Calculations with r2SCAN+rVV10, performed in the unnamed plane-wave code for one candidate at a time, are used to find which of 12 crystals of three elements has a Debye temperature of 1011 K to within 20 K. The mean nearest-neighbour distance of each candidate is known from earlier calculations and is listed below.

| candidate | mean nearest-neighbour distance (Å) |
|---|---|
| PbSb2O6 (R3) | 2.04 |
| MgSiO3 (R3c) | 1.80 |
| GaInAs2 (Amm2) | 2.50 |
| Sc3GaN4 (Pmmm) | 2.19 |
| GaInAs2 (R3m) | 2.49 |
| YAlO3 (cubic perovskite) | 1.99 |
| CsAgO (I4/mmm) | 2.35 |
| CaPd5Se (P4/mmm) | 2.63 |
| Al4As3P (Amm2) | 2.41 |
| NaAgSe (P4/nmm) | 2.84 |
| InCuSe2 (I-42d) | 2.46 |
| In4As3P (Amm2) | 2.59 |

The choice of candidates is guided by earlier results for crystals of three elements, in which a larger mean nearest-neighbour distance mostly accompanies a lower Debye temperature.

Starting with CaPd5Se, one obtains a Debye temperature of 279 K.

Since the result is too low, the search moves to a smaller mean nearest-neighbour distance. The candidate MgSiO3, whose mean nearest-neighbour distance is 1.80 Å, gives 1023 K.

Accordingly, this is the crystal sought, and the search is concluded.